# Finding the biaxial strain in the (10-10) plane at which CdZnS2 (P3m1) reaches a target band gap

The question is which biaxial strain in the (10-10) plane gives CdZnS2 (P3m1) a band gap of 0.932 eV, with a tolerance of 0.010 eV. PBEsol calculations in GPAW settle it. The choice is limited to 0, +1, +2 and +3 %, since calculations are possible at these settings and at no others.

Starting at 0 %, the result is 1.206 eV.

The first run used the setting at one end of the range, and its result was too high. Only settings on one side remain, so the next run used +1 %, which gave 1.118 eV.

The last two runs, joined by a straight line, point to about +3.1 %. At +3 %, the nearest available setting, the result is 0.938 eV.

Since the result is within the tolerance, the search ends.